This search looks for the thickness of a film with (11-20) faces that brings the minimum direct gap of MgZnO2 (R3m) to 2.478 eV, to within 0.009 eV, using r2SCAN calculations in VASP. Calculations can be performed at 4.9, 6.5, 8.1 and 9.7 Å only.

The initial run is made at 6.5 Å and gives 2.610 eV. This is too high, and one run does not show which way to go. A second run at 9.7 Å gives 2.472 eV. With this result inside the tolerance, the workflow finishes after two runs.